Finding the biaxial strain in the (001) plane that gives BN (zinc blende) its wanted volume per atom

Calculations with PBEsol in GPAW tell us at which biaxial strain in the (001) plane the volume per atom of BN (zinc blende) equals 5.596 Å³ within 0.020 Å³. Only the settings -4.5, -3, -1.5 and 0 % are available for a run, and the search stays within them.

At 0 %, the first calculation yields 5.854 Å³. At this point the value is too high. The next run uses -1.5 %, because stretching a crystal usually gives it more volume, and it gives 5.719 Å³.

A linear estimate gives about -2.9 %. Since -3 % is the nearest available setting, we run it and get 5.583 Å³. With this value inside the tolerance, no further run is needed.